Among 14 crystals of space group P3m1 that contain carbon, one with a volume per atom of 23.6 Å³ (tolerance 0.5 Å³) is sought. Candidates are calculated one by one using LDA in GPAW 26.7.0. The known mean atomic mass of each candidate is listed below.

| candidate | mean atomic mass (u) |
|---|---|
| SnPbSeC | 104 |
| TiSiC2 | 25 |
| Si3Ge2Sn2C3 | 50 |
| Ge5C | 63 |
| ZrSiC2 | 36 |
| WMoGeC | 91 |
| HfSiC2 | 58 |
| Sn5C | 101 |
| SiGe5C2 | 52 |
| NbMoSiC | 57 |
| SiGe2C3 | 35 |
| Ge5PbC2 | 74 |
| Si2GeSnC2 | 45 |
| TaSiC2 | 58 |

Earlier results for crystals of space group P3m1 that contain carbon show that those with a higher mean atomic mass mostly have a larger volume per atom. This guides the choice of candidates.

The first candidate is Ge5C. Its volume per atom comes out as 18.7 Å³. The value falls short of the target. Next is WMoGeC, which has a higher mean atomic mass (91 u). Result: 12.5 Å³. Against the rule of thumb, the result for WMoGeC increased the distance to the target. Mean atomic mass does not account for everything, so further candidates are calculated. Since the result is below target, SnPbSeC is chosen for its higher mean atomic mass of 104 u. It gives 23.8 Å³. That matches the target of 23.6 Å³, so this crystal is the one sought. The search is complete after three runs.